To find which of 11 crystals of space group Im-3m has a net spin moment per atom of 0.340 μB within 0.070 μB, candidates are calculated singly with PBE+U in VASP 6.6.1. Earlier calculations give the volume per atom for every candidate, as listed below.

```
candidate	volume per atom (Å³)
Eu4Zn12Pd	21.0
Gd3Co6Ge2	15.9
Cr3SbF12	16.3
Ni3PF12	13.9
Eu4Ga12Pt	20.8
Ba4V3AgO12	13.6
Eu4CoSn12	27.0
K4MgNi3F12	13.4
Eu4Ir7As6	18.6
Gd6Al4Pt13	19.2
Gd3Al2Ni6	16.4
```

Earlier data on crystals of space group Im-3m show that the net spin moment per atom is mostly larger where the volume per atom is larger. This holds for crystals of space group Im-3m and directs the search. A first calculation for Gd3Al2Ni6 yields 2.028 μB. With the value too high, the next candidate is K4MgNi3F12, with a smaller volume per atom (13.4 Å³). It yields 0.100 μB. The last two results, joined by a straight line, point to a volume per atom of about 13.8 Å³. Ni3PF12, at 13.9 Å³, is the closest left and gives 0.312 μB. This crystal satisfies the target, and no further candidates are needed.